The task: find, among 12 crystals that contain vanadium, one with a degree of spin polarisation near the Fermi level of 58 %, to within 3 %. Each candidate is calculated separately with PBEsol in CP2K. Earlier calculations give the volume per atom of each candidate:

\begin{tabular}{lr}
\hline
candidate & volume per atom (Å³) \\
\hline
Ba2HfVO6 (P4/mmm) & 13.264 \\
Ba2ZrVO6 (P4/mmm) & 13.527 \\
VSnO4 (Cmmm) & 11.243 \\
Ba2VSiO6 (P4/mmm) & 11.677 \\
VPb3 (Pm-3n) & 27.031 \\
VNiAs (half-Heusler) & 14.395 \\
NbVO4 (P-4m2) & 9.842 \\
HfVSiC (R3m) & 13.297 \\
VPb2BiO6 (P4/mmm) & 14.508 \\
HfVN2 (R3m) & 12.567 \\
VCr2Te4 (C2/m) & 23.778 \\
VO2 (fluorite) & 8.658 \\
\hline
\end{tabular}

We use a trend from earlier results. In crystals that contain vanadium, the degree of spin polarisation near the Fermi level is mostly lower when the volume per atom is larger.

The first candidate is HfVN2. Its degree of spin polarisation near the Fermi level comes out at 46 %. Too low. We move to a smaller volume per atom and pick VSnO4, whose volume per atom is 11.243 Å³. This gives 100 %. A straight line through the last two results puts the target at a volume per atom of about 12.273 Å³. Of the remaining candidates, Ba2VSiO6 comes nearest (11.677 Å³). It gives 100 %. The search ends here without a match. The results so far and the search rule place the wanted volume per atom between 11.677 Å³ and 12.567 Å³. No untried candidate falls in that range. The closest result is that of HfVN2, at 46 %.